A numerical search through films with (11-20) faces that contain sulfur for a wanted ionisation energy

The question is which of 11 films with (11-20) faces that contain sulfur has an ionisation energy of 5.15 eV, within 0.06 eV. I calculate the ionisation energy for one candidate at a time with PBE in VASP. Before starting, I collect the known mean nearest-neighbour distance of each candidate from earlier calculations in a table.

| candidate | crystal structure | film | mean nearest-neighbour distance (Å) |
|---|---|---|---|
| Zn4CdTeS4(11-20) | R3m | 8.0 Å | 2.3565 |
| MgCdS2(11-20) | R-3m | 15.2 Å | 2.5667 |
| SnPb4S5(11-20) | R-3m | 8.4 Å | 2.7244 |
| KLuS2(11-20) | R-3m | 8.0 Å | 2.7329 |
| TiS(11-20) | WC type | 6.5 Å | 2.4110 |
| Mg3Se2S(11-20) | P3m1 | 8.3 Å | 2.4704 |
| SnPbTeS(11-20) | R3m | 4.4 Å | 2.7605 |
| KScTeS(11-20) | R3m | 8.1 Å | 2.7245 |
| MgZn3SeS3(11-20) | R3m | 7.9 Å | 2.3325 |
| ZnHgS2(11-20) | P3m1 | 6.0 Å | 2.3523 |
| Zn5Te2Se2S(11-20) | R3m | 8.3 Å | 2.4409 |

Among films with (11-20) faces that contain sulfur, a larger mean nearest-neighbour distance has mostly gone with a lower ionisation energy in earlier results. I let this guide my choice.

I begin with SnPbTeS(11-20) and obtain an ionisation energy of 4.71 eV. With the result below the target, I go to a smaller mean nearest-neighbour distance and calculate SnPb4S5(11-20) (2.7244 Å). It gives 4.46 eV. For SnPb4S5(11-20), the value went the wrong way, contrary to the rule of thumb, so the mean nearest-neighbour distance does not decide everything. I go on. Since the result falls short of the target, I choose Mg3Se2S(11-20), with a smaller mean nearest-neighbour distance of 2.4704 Å. It yields 6.24 eV. The value is above the target. I move to MgCdS2(11-20), whose mean nearest-neighbour distance is larger (2.5667 Å), and obtain 5.17 eV. This crystal is the one I was looking for, so the search ends here.